For TaSbO5 (I4mm) I look for the pressure that brings the lattice parameter a to 5.261 Å within 0.003 Å. The runs are MACE-MPA-0 calculations done in MACE 0.3.16. For this question I am restricted to runs at 0, 5, 10 and 20 GPa.

A first calculation at 0 GPa yields 5.317 Å. So far the result is too high. It is known that pressure usually shortens the lattice parameters. This points me to 10 GPa, and that run gives 5.270 Å. The change was in the right direction but too small, so I take 20 GPa next and obtain 5.260 Å. With this value inside the tolerance, the search is complete after three runs.